Which strain along [11-20] under uniaxial stress gives the wanted transverse strain for Si2GeSn (P3m1)

The transverse strain of Si2GeSn (P3m1) should come to 0.17 %, within 0.04 %. The question is which strain along [11-20] under uniaxial stress achieves this. Runs with PBEsol in GPAW are used to find out. Only -1.6, -0.8, +0.8 and +1.6 % can be used. Other settings are not available for runs.

First run: at +1.6 %, the value is -0.36 %. The value so far is too low. It is known that a crystal that is stretched in one direction usually shrinks across it. The next setting is therefore +0.8 %. It gives -0.18 %. A linear estimate from the last two runs points to about -0.76 %. The closest setting that can be used is -0.8 %. The result there is 0.18 %. This is within the tolerance. The search ends.